Among 10 crystals of four elements, we seek one whose effective hole mass is 2.220 mₑ, to within 0.070 mₑ. Each candidate is calculated in turn with PBE, using ABINIT. The geometries were not optimized anew: they had been relaxed beforehand with PBEsol. We begin from the values of band gap found in earlier calculations, which are given for each candidate in the table.

```
candidate   structure  band gap (eV)
LuCuNCl          P3m1           1.58
ZnCd5Se4S2       P3m1           0.69
MgZrB2O6          R-3           4.36
CdPbTeSe         P3m1           0.62
HfSiSn2O8        Cmmm           2.22
ZnCdSeS          Pmm2           1.01
ZrHfPb2O6        P4mm           2.24
Cs2LiGaCl6       R-3m           3.14
Na6BrClO2       Fm-3m           2.07
LuCuBrN          P3m1           1.69
```

Among crystals of four elements, a larger band gap has mostly gone together with a larger effective hole mass in earlier results. We use this tendency to choose among the candidates.

We begin with ZrHfPb2O6, for which the calculation gives 0.581 mₑ.

The result falls short of the target. We therefore turn to MgZrB2O6, whose band gap is larger at 4.36 eV, and obtain 2.263 mₑ.

The value is within the tolerance of the target, and this crystal is the one sought.